We want to find, among 12 films that contain lead, one with an electron affinity of 2.768 eV (within 0.060 eV). Each candidate is calculated in turn using r2SCAN in VASP. For the structures themselves, a relaxation with PBEsol was done first, and these calculations start from it. The band gap values below come from earlier calculations, one for each candidate.

```
candidate          crystal structure                    film  band gap (eV)
PbF2(010)                       Pnma                   3.9 Å           5.16
ZnPbS2(010)                       Cm                   3.7 Å           2.94
SnPb2S3(001)                    Immm                  12.4 Å           0.79
CdPb3Te4(100)                   C2/m                  21.9 Å           0.80
Pb3TeSe2(010)                 P2_1/m                   6.6 Å           0.65
PbSnS2(110)                   P4/mmm                  11.7 Å           1.27
BaPbH2Cl2(100)                     –  9 Å, Pb at the surface           2.57
SnPbSe2(11-20)                  R-3m                   8.5 Å           1.01
Pb3TeSeS(110)                   I4mm                   9.3 Å           0.91
Pb3SeS2(001)                    Immm                  19.0 Å           0.31
Sn4Pb2Te3Se3(110)               P2/m                   3.8 Å           0.52
CdPbSeS(11-20)                   R3m                   8.0 Å           1.89
```

Among films that contain lead, the earlier results show a trend: a larger band gap mostly comes with a smaller electron affinity. This tells us where to look.

1. Starting with Sn4Pb2Te3Se3(110), the calculated electron affinity is 4.062 eV.
2. Since the result is too high, I moved to a crystal with a larger band gap, namely ZnPbS2(010) (2.94 eV), which gives 2.788 eV.

With this result the crystal counts as a match for 2.768 eV, and no further candidates need to be checked.